**Which of the crystals of space group Cmmm that contain oxygen has the wanted volume per atom**

Aim: among 12 crystals of space group Cmmm that contain oxygen, find one with a volume per atom of 12.2 Å³, within 0.2 Å³. Candidates are calculated one by one with r2SCAN in the unnamed plane-wave code. Each candidate's mean atomic mass is known beforehand. The values are as follows.

```
candidate	mean atomic mass (u)
SiGeSn2O8	39
Zr4C3O	52
TaMoO4	57
ZrSiO4	31
BaCu3O4	49
TiSnO4	38
ZrTiO4	34
InPO4	35
Sr3Zr2SnO9	47
SrCu2O3	44
ZrNb3O8	41
Ba2CaTi3O9	40
```

For crystals of space group Cmmm that contain oxygen, earlier results link a higher mean atomic mass with a larger volume per atom in most cases. That trend steers the choice of candidate.

1. First candidate: Zr4C3O. It gives 12.8 Å³.
2. Above the target, so the search moves to a lower mean atomic mass. BaCu3O4, with 49 u, gives 14.9 Å³.
3. BaCu3O4 does not follow the guide: its result is further off. Mean atomic mass alone does not decide the matter, and the search continues. Since the value is too high, InPO4 is chosen for its lower mean atomic mass of 35 u. Its result is 10.0 Å³.
4. Linear estimate from the last two results: a mean atomic mass of about 41 u. The closest remaining candidate is ZrNb3O8, at 41 u. It gives 12.1 Å³.

The crystal matches the target of 12.2 Å³, so no further crystals need checking.